Among 13 crystals that contain sulfur, the one with a band gap of 3.828 eV, within 0.090 eV, is sought. The band gap is calculated for one candidate at a time, with PBEsol0 in VASP. For the structures, an earlier relaxation with PBE was used. The candidates are listed below, with their known mean atomic mass.

```
candidate	structure	mean atomic mass (u)
Zr2PtSnS8	C2/c	62.73
Pb4SeS3	I4/mmm	125.49
Sn4PbTe4S	R3m	122.45
Rb4SnS4	P-43m	65.42
LaAsS3	P2_1/m	62.00
ZnCd2HgSe2S2	R3m	89.11
MgCdSeS	P3m1	61.94
K4SnS4	P-43m	44.82
ZnPbSeS	R3m	95.90
K2S	antifluorite	36.75
PbAs2S4	Pnma	69.33
ZnCdHg2S4	Cm	88.40
K2NaNb3S9	P3m1	44.56
```

Among crystals that contain sulfur, a higher mean atomic mass has mostly been found together with a smaller band gap. The choice of candidates is guided by this. For Rb4SnS4, taken first, a band gap of 3.654 eV is found. This is too low. So a crystal with a lower mean atomic mass is taken next: MgCdSeS, with 61.94 u. It gives 2.716 eV. The rule of thumb fails for MgCdSeS. Its result lies further from the target. The mean atomic mass alone is not enough. The search proceeds. Since the value is too low, the next crystal needs a lower mean atomic mass. K2S has a mean atomic mass of 36.75 u. Its calculated value is 3.889 eV. With this crystal, the search is complete after three runs.